Search over strain along [0001] under uniaxial stress for a chosen uniaxial stress of TiNi9Mo2 (R3m)

The aim is to find the strain along [0001] under uniaxial stress that brings the uniaxial stress of TiNi9Mo2 (R3m) to 2.216 GPa, with a tolerance of 0.300 GPa. Runs were done with PBEsol in VASP 6.6.1. The available settings are limited to -1, -0.5, +0.5 and +1 %.

The first run, at -1 %, gives -3.405 GPa. The value so far is too low. Since more stretching needs more tensile stress, the next run uses +0.5 %, which gives 1.643 GPa. The change was in the right direction but too small, so the next run was made further on, at +1 %. This gives 3.237 GPa. No available setting reaches the target of 2.216 GPa within tolerance. It is bracketed by the neighbouring settings +0.5 % and +1 %, of which +0.5 % is closer, with 1.643 GPa. From a straight line between the two results, the target would be met at about +0.68 %.